# Formation energy among crystals of two elements

Which of 12 crystals of two elements has a formation energy of -1.227 eV/atom, within a tolerance of 0.100 eV/atom? To answer this, the formation energy is computed for each candidate in turn with HSE06 in VASP. The mean nearest-neighbour distances of the candidates are known from previous calculations and are given below.

```
candidate	structure	mean nearest-neighbour distance (Å)
In2S3	Cc	2.45
Al2Ru	Fddd	2.56
TiO2	P6_3/mmc	1.80
SnO2	P6_3/mmc	1.91
ZnS	R3m	2.35
Pd2Si	antifluorite	2.46
Ag3P	ReO3 type	2.41
SnO2	fluorite	2.19
Si3N4	P6_3/m	1.73
SrO	zinc blende	2.42
AlSb	NiAs type	2.85
Al2Cu	I4/mcm	2.52
```

For crystals of two elements, the mean nearest-neighbour distance and the formation energy have been found to rise together in most cases, which informs the selection of the next candidate.

The initial candidate, Ag3P, gives a value of 0.109 eV/atom. The value lies above the target. The next candidate is therefore SnO2 (P6_3/mmc), with a smaller mean nearest-neighbour distance of 1.91 Å, and its calculation yields -1.295 eV/atom. Accordingly, this is the crystal sought, and no further candidates need to be examined.